Looking through crystals of space group R-3m that contain oxygen for the right volume per atom

This search goes through 12 crystals of space group R-3m that contain oxygen looking for a volume per atom of 21.025 Å³, within 0.400 Å³. We run MACE-MPA-0 in MACE on one candidate at a time.

Below is the mean atomic mass for every candidate, known before the search starts.

| candidate | mean atomic mass (u) |
|---|---|
| Sc3GaCu2O8 | 33 |
| SrHgO2 | 80 |
| Ca2Ga2HgO6 | 47 |
| InCu3O2 | 56 |
| BaPbO2 | 94 |
| CuRhO2 | 50 |
| NiO | 37 |
| Sn2SO3 | 53 |
| RbLi6BiO6 | 31 |
| Li2Mn3CuO8 | 26 |
| CsLi6BiO6 | 34 |
| K2ZrAl2O6 | 29 |

We lean on earlier results for crystals of space group R-3m that contain oxygen, in which a higher mean atomic mass mostly goes together with a larger volume per atom. We began with InCu3O2, whose volume per atom comes out at 15.983 Å³. That is too low, so we moved to a crystal with a higher mean atomic mass: SrHgO2, at 80 u. It gives 21.233 Å³. That matches the target of 21.025 Å³, so this crystal is our answer and the search is done.